A screen of crystals of space group P-4m2 that contain sulfur for a chosen formation energy

We search 12 crystals of space group P-4m2 that contain sulfur for a formation energy of -0.757 eV/atom, within 0.020 eV/atom, and calculate the formation energy for one candidate at a time with SevenNet-l3i5 in SevenNet. Earlier calculations give the volume per atom of each candidate, as listed below.

```json
[
  {"candidate": "ZrSnS4", "volume per atom (Å³)": 21.89},
  {"candidate": "Hf3SnS8", "volume per atom (Å³)": 21.03},
  {"candidate": "Bi2SCl2O", "volume per atom (Å³)": 22.44},
  {"candidate": "Hf3TiS8", "volume per atom (Å³)": 20.24},
  {"candidate": "YNbS2O2", "volume per atom (Å³)": 16.71},
  {"candidate": "MgHgS2", "volume per atom (Å³)": 25.05},
  {"candidate": "Hf3NbS8", "volume per atom (Å³)": 20.42},
  {"candidate": "ZrHf3S8", "volume per atom (Å³)": 20.81},
  {"candidate": "Zn4TeSeS2", "volume per atom (Å³)": 23.31},
  {"candidate": "ZrTiS4", "volume per atom (Å³)": 20.27},
  {"candidate": "Zn2SeS", "volume per atom (Å³)": 21.91},
  {"candidate": "Zr3HfS8", "volume per atom (Å³)": 21.18}
]
```

Earlier results for crystals of space group P-4m2 that contain sulfur show that those with a larger volume per atom mostly have a higher formation energy. I use this to guide the choice.

The search opens with Hf3SnS8, which gives -1.040 eV/atom. With the result below the target, we turn to a larger volume per atom. The candidate Zn4TeSeS2 has a volume per atom of 23.31 Å³ and gives -0.668 eV/atom. Drawing a straight line through the last two points, we find the target at a volume per atom of roughly 22.76 Å³. We choose Bi2SCl2O, whose volume per atom of 22.44 Å³ lies closest, and obtain -0.736 eV/atom. A straight line through the last two results places the target at a volume per atom of about 22.17 Å³. Of the remaining candidates, Zn2SeS comes closest (21.91 Å³), and it gives -0.759 eV/atom. That is close enough to -0.757 eV/atom, and the search ends with this crystal.